Among 10 crystals that contain arsenic, we look for one with a volume per atom of 14.02 Å³, within 0.50 Å³. Each candidate is calculated in turn with SevenNet-l3i5 in SevenNet 0.13.0.

For every candidate, the mean atomic mass is known in advance:

| candidate | structure | mean atomic mass (u) |
|---|---|---|
| Ca3As2O8 | R-3m | 30.6 |
| Al3In2As5 | I-4m2 | 68.5 |
| AgHgAsS3 | Cc | 79.9 |
| Al4In4Sb3AsP4 | Cm | 70.7 |
| B5SbAs4 | R3m | 47.5 |
| BaNi2As2 | I4/mmm | 80.9 |
| AlInAsP | I2_12_12_1 | 61.9 |
| CdGeAs2 | I-42d | 83.7 |
| TaAs | rock salt | 127.9 |
| Al3InAsN3 | Pm | 39.1 |

Previous work on crystals that contain arsenic shows that their mean atomic masses and volumes per atom mostly increase together, which guides the selection.

The first candidate is Al4In4Sb3AsP4, with a volume per atom of 27.30 Å³. This is too high, so a crystal with a lower mean atomic mass is next: Ca3As2O8, with 30.6 u. It gives 13.14 Å³. Based on a straight line through the last two values, the target lies at a mean atomic mass of approximately 33.1 u. The closest candidate not yet calculated is Al3InAsN3, at 39.1 u, and its result is 14.30 Å³. Its value matches the target of 14.02 Å³ within the tolerance, so this is the crystal the search looked for.